**Which of the crystals that contain copper has the wanted density**

Here's a search through 16 crystals that contain copper for a density of 5.1 g/cm³ (tolerance 0.2 g/cm³). Each density is a PET-OMAD-S calculation in UPET 0.3.1, done one candidate at a time. For each candidate, the mean atomic mass is already available:

```
candidate	structure	mean atomic mass (u)
AlCuAg	R3m	66.1
ZnCd3Cu4Ag4	Pmm2	90.7
K3NaCu4Mo4N8	I-4m2	44.5
Al4CuRu	I422	45.4
V3Cu	Cu3Au type	54.1
ZrCu2WO6	R-3	49.8
AlCu3Rh2O6	C2/m	43.3
GaCu2BS4	I-4	42.0
Cu2AgPd	P4/mmm	85.3
Al2NiCu	Heusler	44.1
Cu3Te2	P4mm	89.2
SrCuO2	Cmcm	45.8
Cu2BrCl	Amm2	60.6
SrCaCu2P2	P-3m1	52.8
Ba2Cu3Cl2O4	I4/mmm	54.6
Cu2HgSnTe4	I-42m	119.6
```

Among crystals that contain copper, the earlier data show mean atomic mass and density mostly rising together: a higher mean atomic mass usually means a higher density. The choice of candidates follows that. First up: Cu3Te2, with a density of 7.9 g/cm³. Too high. Moving to a lower mean atomic mass, the next candidate is V3Cu (54.1 u), which gives 7.2 g/cm³. That's too high, so next is a crystal with a lower mean atomic mass: GaCu2BS4, at 42.0 u. It gives 4.4 g/cm³. From the last two results, a linear estimate gives a mean atomic mass of about 45.0 u. Of the remaining crystals, Al4CuRu is nearest with 45.4 u. Its result is 5.0 g/cm³. It's within the tolerance, so this is the one. Total: four runs.